At what strain along [001] under uniaxial stress does the volume per atom of NbW6 (Fmmm) come to 16.42 Å³, within 0.01 Å³? Calculations with PBE in VASP 6.6.1 answer this. The available settings are limited to -1, -0.5, 0, +0.5 and +1 %.

Starting at 0 %, the result is 16.38 Å³. Our current value is too low, and stretching a crystal usually gives it more volume. The search therefore moves to +1 %, which gives 16.45 Å³. A linear estimate from the last two runs points to about +0.57 %. The nearest setting we can use is +0.5 %, and it gives 16.42 Å³. The result is close enough to the target, so we are done after three runs.